Screening crystals that contain vanadium for a desired transverse speed of sound

Which of 11 crystals that contain vanadium has a transverse speed of sound of 3.937 km/s, within 0.060 km/s? The transverse speed of sound is calculated with PET-OMAD-S in UPET 0.3.1, one candidate at a time. The mean atomic mass is already known for each candidate and is listed below.

```
candidate,structure,mean atomic mass (u)
VSe,WC type,64.96
Ta2Nb3VC6,C2/m,63.64
Ti3VSi4,Pm,38.36
TaNb2V3N6,Amm2,50.30
V2W2B3C,Cm,64.25
Li2NbVO6,R-3,25.37
V4C3O,Cmmm,31.98
TaVMoP3,P-6,70.13
Ti2TaVMo2,Imm2,86.59
Hf2VN3,P-3m1,74.99
ScVO4,Cmcm,26.65
```

The choice is guided by earlier results for crystals that contain vanadium: in these, a higher mean atomic mass mostly accompanies a lower transverse speed of sound.

For the first candidate, Ti2TaVMo2, the transverse speed of sound is found to be 2.386 km/s.

The value lies below the target. The next candidate has a lower mean atomic mass: Ti3VSi4, at 38.36 u, which gives 4.689 km/s.

From a straight line through the last two points, a mean atomic mass of about 54.11 u is expected to meet the target. TaNb2V3N6 comes closest at 50.30 u and gives 4.532 km/s.

As the value is above the target, VSe is tried next, having a higher mean atomic mass (64.96 u). It yields 3.587 km/s.

The last two results, joined by a straight line, point to a mean atomic mass near 59.53 u. The closest remaining candidate, Ta2Nb3VC6 (63.64 u), gives 3.946 km/s.

This matches the target of 3.937 km/s within the tolerance, so the search is complete.